**MgZnCd2Se4 (Amm2) and strain along [100] under uniaxial stress: a step-by-step search for a wanted mean nearest-neighbour distance**

Our question is at what strain along [100] under uniaxial stress the mean nearest-neighbour distance of MgZnCd2Se4 (Amm2) reaches 2.522 Å, allowing a tolerance of 0.001 Å. To answer it, we run calculations with PBEsol in VASP. Only -3.6, -2.4, -1.2 and 0 % are available as settings for the runs, and any answer must be chosen from among them.

At -3.6 %, the starting point of the search, the result is 2.514 Å. Because the current value is too low, we need to push it the other way. Here a basic physical fact helps: stretching a crystal usually moves its atoms apart. Following it, we choose -1.2 % and obtain 2.519 Å. Using a straight line through the last two points, we estimate that the target lies at about +0.2 %. The run at 0 %, the nearest available setting, yields 2.522 Å. This is close enough to 2.522 Å to count as a match, so no further runs are needed. In total we made three runs.